A screen of crystals that contain carbon by effective hole mass

The aim is to find, among 11 crystals that contain carbon, a crystal with an effective hole mass of 1.42 mₑ within 0.09 mₑ. Candidates are calculated one after another with PBE in Quantum ESPRESSO. The minimum direct gap of each candidate is known from earlier calculations and is listed below.

```
candidate        minimum direct gap (eV)
TiSiC2 (R3m)                         1.4
BPC2 (P222_1)                        0.8
HfSi3C4 (P3m1)                       1.0
SrCN2 (R-3m)                         4.2
Si3CO8 (Cmmm)                        2.0
ZnCdC2S6 (R-3)                       1.2
KPbCO3F (P-6m2)                      3.7
CaCO3 (R-3c)                         5.1
VGaC2 (P6_3mc)                       0.8
SnC7 (P-43m)                         1.5
NaYC2O6 (C2)                         4.7
```

Within crystals that contain carbon, those with a larger minimum direct gap have mostly shown a larger effective hole mass in earlier results, and this guides the search.

We start with NaYC2O6, which gives 3.72 mₑ.

Too high. A smaller minimum direct gap should help, so HfSi3C4 (1.0 eV) comes next and yields 0.41 mₑ.

A linear estimate based on the last two results points to a minimum direct gap of about 2.1 eV, and Si3CO8, the nearest remaining candidate at 2.0 eV, yields 1.47 mₑ.

This crystal meets the target within the tolerance, which ends the search after three runs.